I wanted to find out which of 14 crystals that contain carbon had a mean nearest-neighbour distance of 2.13 Å, within 0.02 Å. The candidates were calculated one at a time with PET-OMat-S in UPET. The following table lists the candidates with their mean atomic mass, which did not need to be calculated.

```
candidate            mean atomic mass (u)
HfTa3C4 (Pmmm)                      96.17
TaMoCN (Pmm2)                       75.73
ZnNi2C (Heusler)                    48.69
Ba3Hf3Al2C2 (P-4m2)                102.54
SrP2C (R-3m)                        40.39
SiGe2C (Pmm2)                       46.34
Si3Ge2C5 (Cm)                       28.96
Ti7CN6 (R-3m)                       30.79
VBC2 (P6_3mc)                       21.44
Hf2Si4Ge5C (P3m1)                   70.37
Ti5TaC6 (C2/m)                      41.03
Si5C (Imm2)                         25.41
Ti4AlGeC2 (P-6m2)                   39.39
VC (WC type)                        31.48
```

For crystals that contain carbon, earlier results had shown that a higher mean atomic mass mostly went with a larger mean nearest-neighbour distance. The next candidate was chosen with this in mind.

The first candidate was Si3Ge2C5, with a calculated mean nearest-neighbour distance of 1.91 Å. The value was too low. The next candidate therefore had a higher mean atomic mass: ZnNi2C, with 48.69 u, which gave 2.36 Å. A linear estimate based on the last two results gave a mean atomic mass of about 38.61 u. The closest remaining candidate, Ti4AlGeC2 at 39.39 u, gave 2.29 Å. To bring the value down, a candidate with a lower mean atomic mass was needed. The choice was Ti7CN6, at 30.79 u, and its result was 2.13 Å. At 2.13 Å, Ti7CN6 was close enough to 2.13 Å, and the search was complete after four runs.